The task is to find the biaxial strain in the (001) plane at which the strain normal to the plane of AlGa3In2N6 (Pm) reaches 0.4 %, within 0.1 %. Calculations with PBE in VASP answer this. Calculations are available only at -1.5, -0.75, +0.75 and +1.5 %.

The starting point is -1.5 %. There the value is 0.7 %. A result that is too high calls for a change of setting. The change is chosen because a crystal that is stretched in a plane usually gets thinner across it. +0.75 % is taken next. It yields -0.3 %.

The last two runs define a straight line. It meets the target at about -0.82 %. The next run is at -0.75 %, the nearest available setting, and gives 0.4 %. The target of 0.4 % is reached within the tolerance. The search ends after three runs.